# Matching a required formation energy within a set of crystals that contain hafnium

Target: a formation energy of -0.96 eV/atom, within 0.10 eV/atom, among 11 crystals that contain hafnium. Each candidate is calculated with LDA in VASP, one after the other.

The table below collects the volume per atom of all candidates, as obtained in earlier calculations.

```
candidate	structure	volume per atom (Å³)
Hf2CN	P-3m1	11.60
Zr5Hf3N8	P-6m2	11.43
ZrHf2GeO8	Pmm2	10.44
HfTi2WO8	Cm	12.42
ZrHf2Nb3N6	P3m1	10.80
Mg2HfGeO6	R3	10.21
Hf3Ru3BiP2	P-6	15.98
Hf2AlN	P6_3/mmc	15.08
HfO2	I4_1/amd	13.50
HfV2MoS8	P2/m	16.79
HfTa3Si4	Pm	15.18
```

Among crystals that contain hafnium, a larger volume per atom mostly goes with a higher formation energy, according to earlier results. This guides the choice of candidates.

First calculated is HfTi2WO8. Its formation energy comes out as -3.21 eV/atom.

Too low. The next candidate, HfV2MoS8, has a larger volume per atom of 16.79 Å³ and gives -1.02 eV/atom.

This crystal is the one that was looked for, and the search ends after two runs.